**Selecting from crystals of space group R3m that contain iodine by shear modulus**

Among 9 crystals of space group R3m that contain iodine, we look for one with a shear modulus of 12.75 GPa, within 0.30 GPa. The shear modulus is calculated with PBE+D3(BJ) using VASP, for one candidate after another.

Each candidate's formation energy has been calculated before, and the values are summarised below.

\begin{tabular}{lr}
\hline
candidate & formation energy (eV/atom) \\
\hline
Mg2AsI & -0.65 \\
LuTlPI & -1.05 \\
NiICl & -0.52 \\
Mg2PI & -0.68 \\
Cd2PI & -0.27 \\
Zn2PI & -0.35 \\
ZrHfI2N2 & -1.64 \\
LaYGeI2 & -1.45 \\
Mg2SbI & -0.49 \\
\hline
\end{tabular}

Among crystals of space group R3m that contain iodine, earlier results show a general pattern: where the formation energy is higher, the shear modulus is mostly lower. This helps guide the search. For the first candidate, NiICl, the shear modulus is 14.87 GPa. Too high. Zn2PI, with a higher formation energy of −0.35 eV/atom, comes next. It yields 12.84 GPa. This matches the target within the tolerance, so this crystal is the one we were looking for.